## Screening of films that contain potassium for electron affinity

This memo describes a search among 13 films that contain potassium for one with an electron affinity of 3.93 eV, within 0.20 eV. Candidates are calculated one by one with PBE in VASP 6.6.1. The candidates and their band gap, as obtained in earlier calculations, are listed in the table below.

| candidate | crystal structure | film | band gap (eV) |
|---|---|---|---|
| KLuS2(11-20) | R-3m | 6.0 Å | 1.907 |
| Cs2KI3(001) | – | 11 Å, Cs at the surface | 3.824 |
| KF(001) | – | 14 Å, K at the surface | 5.161 |
| Rb2K3F5(001) | – | 14 Å, Rb at the surface | 4.710 |
| K2Sn2SbAs(11-20) | P3m1 | 4.3 Å | 0.674 |
| K2SnTe3(001) | Cmce | 4.4 Å | 1.485 |
| K2S(111) | antifluorite | 8.6 Å | 2.009 |
| KLi2PS4(100) | I-42m | 6.5 Å | 2.743 |
| K2SiF6(110) | Fm-3m | 11.7 Å | 6.701 |
| K2PdCl6(111) | Fm-3m | 23.0 Å | 1.212 |
| KAlMo2O8(10-10) | P-3m1 | 9.7 Å | 0.569 |
| K2PtBr6(111) | Fm-3m | 6.1 Å | 1.582 |
| CsKF2(110) | P4/mmm | 11.7 Å | 4.453 |

Within films that contain potassium, earlier results show a smaller electron affinity for most of those with a larger band gap. This serves as a guide in choosing among the candidates.

1. The first candidate is CsKF2(110), whose electron affinity comes out as 0.79 eV.
2. The result lies below the target, so K2PdCl6(111) is taken next because of its smaller band gap of 1.212 eV. It gives 5.63 eV.
3. The linear estimate based on the last two results corresponds to a band gap of approximately 2.350 eV. The next candidate is therefore K2S(111), with 2.009 eV, which gives 1.19 eV.
4. Using a linear estimate from the last two results, the target corresponds to a band gap of about 1.517 eV. K2SnTe3(001) is closest with 1.485 eV, and its calculation yields 3.92 eV.

This is the crystal in question, and no further candidates are examined.